Among 11 crystals that contain molybdenum, we want the one whose formation energy lies within 0.0200 eV/atom of -0.7496 eV/atom. We calculate the formation energy for one candidate at a time with rev-vdW-DF2, using VASP 6.6.1. Earlier calculations give the following values of mean nearest-neighbour distance for the candidates:

```
candidate     structure  mean nearest-neighbour distance (Å)
WMoCl4O4             Pm                               1.9791
HfMoTe2Se2        P-6m2                               2.7101
VW2MoSe8           P2/m                               2.5303
ReMo3Te4Se4          Pm                               2.6016
CrMoSnSe6          P3m1                               2.5910
TaMoTe4           P-3m1                               2.7680
W2Mo2TeSe3S4         Pm                               2.4719
VWMo2Se8           Pmm2                               2.5201
ReW2MoTe8          Pmm2                               2.7178
TiMoTeSe3        P2_1/m                               2.5831
TiMoSnSe6          P3m1                               2.6137
```

In earlier results for crystals that contain molybdenum, candidates with a larger mean nearest-neighbour distance mostly showed a higher formation energy. That trend guides the selection here. The first candidate is ReW2MoTe8, and its formation energy comes out at -0.0450 eV/atom. Too high. We move to a crystal with a smaller mean nearest-neighbour distance, namely W2Mo2TeSe3S4 (2.4719 Å), which gives -0.7450 eV/atom. That result is within the tolerance, so this crystal is the one sought.